**Matching the volume per atom of NiSi (P2_13) to a target value through the strain along [110] under uniaxial stress**

Calculations with PBE in Quantum ESPRESSO are used to find the strain along [110] under uniaxial stress at which NiSi (P2_13) has a volume per atom of 11.485 Å³, to within 0.005 Å³. Calculations are available for -1.5, 0, +1.5 and +3 % only.

The first calculation, at +3 %, results in 11.593 Å³. It is known that stretching a crystal usually gives it more volume. As the current value is too high, +1.5 % is run next and gives 11.577 Å³.

Since the last step fell short, the setting is moved further in the same direction, to 0 %. This yields 11.539 Å³. Linear estimation from the last two results gives about -2.1 %. At -1.5 %, the nearest setting available, 11.483 Å³ is obtained. The target of 11.485 Å³ is met within the tolerance, and the search is stopped.